**Screening of crystals that contain gallium for Fermi velocity**

Which of 9 crystals that contain gallium has a Fermi velocity of 1.991 ×10⁵ m/s, to within 0.200 ×10⁵ m/s? To answer this, the Fermi velocity is calculated for individual candidates in turn, using AM05 in VASP.

Values of the volume per atom from earlier calculations are available for all candidates and are tabulated below.

| candidate | structure | volume per atom (Å³) |
|---|---|---|
| Ga2NiPt | P4/mmm | 13.240 |
| Ga2TeS | P4/mmm | 21.266 |
| YGa2 | P6/mmm | 20.181 |
| AlGaAsN | Pmm2 | 16.031 |
| GaFe2Co | F-43m | 11.153 |
| GaNi | CsCl type | 11.822 |
| V2Ga | I4/mmm | 13.437 |
| GaIr3 | Cu3Au type | 14.022 |
| MnGaCo2 | Heusler | 11.132 |

Among crystals that contain gallium, a larger volume per atom has in earlier results mostly gone with a higher Fermi velocity. The choice of candidates is guided accordingly.

A first calculation, for YGa2, gives 6.350 ×10⁵ m/s.

To lower the result, the next crystal has a smaller volume per atom: GaIr3, at 14.022 Å³. Its calculation gives 3.050 ×10⁵ m/s.

A linear estimate from the last two results places the target near a volume per atom of 12.046 Å³. The closest remaining candidate is GaNi, at 11.822 Å³. Its result is 7.041 ×10⁵ m/s.

The result for GaNi moved away from the target, contrary to the rule of thumb. This indicates that the volume per atom is not the sole factor. The search continues. Since the result exceeds the target, the next candidate should have a smaller volume per atom. This is MnGaCo2 (11.132 Å³), which gives 1.875 ×10⁵ m/s.

The crystal sought has thus been found after four runs.